To find the biaxial strain in the (001) plane at which SiO2 (C2) has a band gap of 7.501 eV (within 0.006 eV), I ran HSE06@PBE calculations in GPAW. Before these calculations, the structures had been relaxed with PBEsol. Only -1.5, 0, +1.5 and +3 % are available as settings for the runs.

Starting at -1.5 %, the result is 7.517 eV.

The opening run was at the limit of the settings and gave too high a value. All other settings are therefore on the same side, and +1.5 % came next. It returned 7.434 eV.

The results at -1.5 % and +1.5 % fall on either side of the target, so 0 % was chosen between them. It gives 7.488 eV.

No available setting hits 7.501 eV within the tolerance. The target falls between -1.5 % and 0 %, and of these 0 % comes closest with 7.488 eV. Linear interpolation between them puts the target at roughly -0.7 %.